# Picking one of the crystals of space group R3m by its transverse speed of sound

Which crystal should we pick? The candidates are 15 crystals of space group R3m. The goal is a transverse speed of sound of 2.996 km/s, within 0.060 km/s. We compute the transverse speed of sound of each candidate separately, with SevenNet-l3i5 in SevenNet 0.13.0. Before we start, here is the volume per atom of each candidate, taken from earlier calculations.

```
candidate,volume per atom (Å³)
HfVCN,10.5
HfMoSiC,14.4
WMoC,12.8
CaHfO2F2,12.5
In4AsP2N,24.2
TaWC,13.5
Ga7As5N2,20.0
Zn2Hg2TeSe2S,27.6
MgCd3Se3S,28.3
Ga2In2Sb3P,30.5
Hf4VCN4,11.3
HfWSiC,14.3
InAg3Au,19.2
Zn7Se5S2,22.7
HfPbO2F2,14.2
```

Among crystals of space group R3m, a larger volume per atom mostly goes with a lower transverse speed of sound. This guides our choice.

1. The first candidate is Ga2In2Sb3P. Its transverse speed of sound comes out at 1.871 km/s.
2. Since the value is too low, a crystal with a smaller volume per atom is chosen next. This is Ga7As5N2, with 20.0 Å³, and it gives 2.114 km/s.
3. To bring the value up, the next candidate has a smaller volume per atom: Hf4VCN4 (11.3 Å³). The result is 2.969 km/s.

So this is the crystal that matches the target of 2.996 km/s. The search ends.